At what strain along [0001] under uniaxial stress would the volume per atom of Ni2Ge (P6_3/mmc) reach 11.627 Å³, within 0.010 Å³? Calculations with PBEsol in VASP were used to find out. Only a fixed set of settings was available for the simulations: 0, +1, +2 and +3 %.

A first calculation at 0 % yielded 11.431 Å³. The value so far was too low. Since stretching a crystal usually gives it more volume, the next run used +2 %, which gave 11.561 Å³. A straight line through the last two runs reached the target at about +3.0 %. The nearest available setting was +3 %, which gave 11.625 Å³. With that, the target of 11.627 Å³ was met, and the search stopped.

For reference, the runs appear below in the sequence in which they were performed.

| strain (%) | volume per atom (Å³) |
|---|---|
| 0 | 11.431 |
| 2 | 11.561 |
| 3 | 11.625 |